Identifying a crystal with the required maximum zone-centre phonon frequency without LO shift from among crystals of four elements

The task is to find which of 13 crystals of four elements has a maximum zone-centre phonon frequency without LO shift of 410 cm⁻¹, to within 20 cm⁻¹. The maximum zone-centre phonon frequency without LO shift is calculated for one candidate at a time with PBEsol in the unnamed plane-wave code.

Previous calculations provide the mean nearest-neighbour distance for each candidate, as follows.

| candidate | mean nearest-neighbour distance (Å) |
|---|---|
| RuW2MoC4 (Pmm2) | 2.165 |
| Ba2ZrHfO6 (Fm-3m) | 2.253 |
| Ba3Zr2PbO9 (P-3m1) | 2.261 |
| LuGa2InO6 (P-3m1) | 1.990 |
| Zn2SnTe2Se (Cm) | 2.608 |
| Mg2Zn2TeS3 (P3m1) | 2.419 |
| Ti2FeSe2S2 (C2/m) | 2.346 |
| CdSnPb2Se4 (R3m) | 2.945 |
| NbInPb2O6 (Amm2) | 2.032 |
| PdPt3TeS3 (Pm) | 2.347 |
| HgPbSeS (P4/mmm) | 2.832 |
| ZnAlIr4B4 (C2/m) | 2.234 |
| RbKCuBr4 (I-4m2) | 2.667 |

In crystals of four elements, earlier calculations show the maximum zone-centre phonon frequency without LO shift tending to be lower when the mean nearest-neighbour distance is larger. Candidates are chosen with this in mind. The first candidate is HgPbSeS, with a maximum zone-centre phonon frequency without LO shift of 169 cm⁻¹. Next comes RbKCuBr4, chosen for its smaller mean nearest-neighbour distance of 2.667 Å because the last result was too low, and it yields 228 cm⁻¹. The last two results, joined by a straight line, point to a mean nearest-neighbour distance of about 2.158 Å. RuW2MoC4, with 2.165 Å, is the closest remaining candidate and gives 741 cm⁻¹. From the last two results, a linear estimate puts the target at a mean nearest-neighbour distance of roughly 2.489 Å. Among those left, Mg2Zn2TeS3 is nearest with 2.419 Å. It yielded 387 cm⁻¹. The straight line through the two latest results meets the target at a mean nearest-neighbour distance of about 2.402 Å. Among the remaining crystals PdPt3TeS3, with 2.347 Å, is closest, and its result is 419 cm⁻¹. The result lies within tolerance of the target of 410 cm⁻¹, so the search closes with this crystal.